### Search among crystals that contain chlorine for a given density

Which of 12 crystals that contain chlorine has a density of 4.774 g/cm³, within 0.080 g/cm³? The density is calculated with rev-vdW-DF2 in Quantum ESPRESSO 7.5, one candidate at a time.

The candidates are listed with their known mean atomic masses:

| candidate | structure | mean atomic mass (u) |
|---|---|---|
| CdSnCl4 | C2/m | 62.2 |
| AuCl3 | P2_1/c | 75.8 |
| BiSCl | P6_3mc | 92.2 |
| InAuAsCl | P3m1 | 105.5 |
| PbCl2 | Cmce | 92.7 |
| PdCl2 | R-3m | 59.1 |
| BiTeCl | P6_3mc | 124.0 |
| CuAgCl2 | P4/mmm | 60.6 |
| HgCl2 | P4_2/nmc | 90.5 |
| Ga2PCl | P-6m2 | 51.5 |
| Mg3Bi2S2Cl8 | C2/m | 55.9 |
| SnPbCl4 | R-3m | 78.0 |

Earlier results for crystals that contain chlorine show that those with a higher mean atomic mass mostly have a higher density. This trend, which holds for crystals that contain chlorine, was used to guide the choice. Starting with HgCl2, a density of 5.367 g/cm³ is obtained. The value exceeds the target. A lower mean atomic mass is chosen, that of AuCl3 (75.8 u), giving 4.781 g/cm³. The crystal sought is therefore this one. No further candidates were examined.